# Worked example: tuning the volume per atom of Ba2NbInO6 (P4/mmm) through the pressure

Using GPAW and r2SCAN, we search for the pressure at which Ba2NbInO6 (P4/mmm) reaches a volume per atom of 14.06 Å³ within 0.02 Å³. Calculations are available only at the following settings: 0, 1.5, 3 and 4.5 GPa.

To start, we try 0 GPa, which gives 14.48 Å³. So far the result is too high. We know that pressure lowers the volume per atom. Following that, the next run uses 1.5 GPa and yields 14.34 Å³. Fitting a straight line to the last two results puts the target at roughly 4.5 GPa. Running at 4.5 GPa, the nearest setting, gives 14.07 Å³. We have reached the target of 14.06 Å³ within the tolerance, so we stop.